Among 15 crystals of space group Cm, a crystal with an effective electron mass of 0.11 mₑ within 0.02 mₑ is sought. The candidates are calculated one after another with PBEsol in VASP 6.6.1.

Earlier calculations provide the band gap for each candidate, as summarized below.

| candidate | band gap (eV) |
|---|---|
| CaCu2SiSeS3 | 1.44 |
| Al3Ga2InAs3P3 | 1.25 |
| GePbN2O | 0.39 |
| In5AsP4 | 0.34 |
| Cd5Se2S3 | 0.72 |
| YSc3Ga2N6 | 1.94 |
| GaB4As5 | 0.43 |
| Al2GaBN4 | 3.39 |
| GaB4P5 | 0.36 |
| ZrSnPb2O6 | 2.51 |
| Y2ZrHfO7 | 4.36 |
| Mg6ZnCdO8 | 2.07 |
| Rb2BrClO6 | 3.90 |
| Na3LiGe8N12 | 2.56 |
| Mg2HfGeO6 | 3.04 |

In earlier results for crystals of space group Cm, crystals with a larger band gap were mostly found to have a larger effective electron mass, and this was taken into account in choosing the next candidate.

For CaCu2SiSeS3, the first crystal calculated, the effective electron mass comes out as 0.30 mₑ. The value is too high, and In5AsP4, having a smaller band gap of 0.34 eV, is therefore examined. It gives 0.03 mₑ. A linear estimate from the two most recent results suggests a band gap of roughly 0.67 eV. The closest candidate left is Cd5Se2S3, at 0.72 eV, which yields 0.08 mₑ. A straight-line estimate through the latest two results gives a band gap of about 0.95 eV. Of the candidates not yet calculated, Al3Ga2InAs3P3 lies nearest, at 1.25 eV, and yields 0.11 mₑ. The target of 0.11 mₑ is reached within the tolerance, and the search was completed after four runs with this crystal.